# Finding the strain along [100] under uniaxial stress at which ZrHfN2 (P4/mmm) reaches a target density

The aim is to find the strain along [100] under uniaxial stress at which ZrHfN2 (P4/mmm) has a density of 10.333 g/cm³, to within 0.006 g/cm³. I use SevenNet-0 in SevenNet 0.13.0. Runs are available at -2, -1, 0, +1 and +2 % and at no other settings.

Starting at 0 %, I get 10.301 g/cm³. The value so far is too low. Since stretching a crystal usually lowers its density, I moved to -2 %, which gives 10.362 g/cm³. Fitting a straight line to the last two runs, I expect the target near -1.0 %. The run at -1 %, the nearest option, gives 10.331 g/cm³. It matches the target of 10.333 g/cm³ within the tolerance. Search complete.

Table of runs, in order of execution:

```
strain (%)	density (g/cm³)
0	10.301
-2	10.362
-1	10.331
```